Crystal selection by mean nearest-neighbour distance among crystals of space group I-4m2 that contain phosphorus

The question is which of 9 crystals of space group I-4m2 that contain phosphorus has a mean nearest-neighbour distance equal to 2.4109 Å to within 0.0040 Å. Candidates are calculated one after another with PBE, using Quantum ESPRESSO. The mean atomic mass of each candidate is already known and is listed below.

\begin{tabular}{lr}
\hline
candidate & mean atomic mass (u) \\
\hline
Al5As2P3 & 38 \\
AlGa2P3 & 43 \\
Ga2InAsP2 & 65 \\
In5As2P3 & 82 \\
CaCoPdP2 & 53 \\
Ga5AsP4 & 55 \\
CaFeCoP2 & 43 \\
Ga5As2P3 & 59 \\
Sc2AsPO8 & 27 \\
\hline
\end{tabular}

Among crystals of space group I-4m2 that contain phosphorus, a higher mean atomic mass has mostly gone with a larger mean nearest-neighbour distance in earlier results. The next candidate is chosen on this basis.

1. For CaFeCoP2, the first crystal calculated, the mean nearest-neighbour distance comes out as 2.3703 Å.
2. The value is too low. Ga5AsP4, with its higher mean atomic mass of 55 u, is calculated next and yields 2.3961 Å.
3. To raise the result, Ga2InAsP2 is chosen, whose mean atomic mass is higher (65 u). Its value is 2.4508 Å.
4. A straight line through the last two results puts the target at a mean atomic mass of about 58 u. Of the remaining candidates, Ga5As2P3 (59 u) comes nearest. It gives 2.4122 Å.

This crystal is the one sought, and the search ends.